The task is to determine at which biaxial strain in the (111) plane the in-plane stress of Si (diamond) comes to 4.078 GPa within 0.400 GPa. Each run is a PBEsol calculation in ABINIT. The setting cannot be varied freely here, because results can be obtained at -2, -1, +1 and +2 % and at no other values.

A first calculation at +1 % yields 2.096 GPa.

At this stage the value is too low. It is known that more stretching needs more tensile stress, and so the setting +2 % should bring the value closer to the target. The run gives 4.056 GPa.

This falls within the tolerance, and with it the search ends after two runs in all.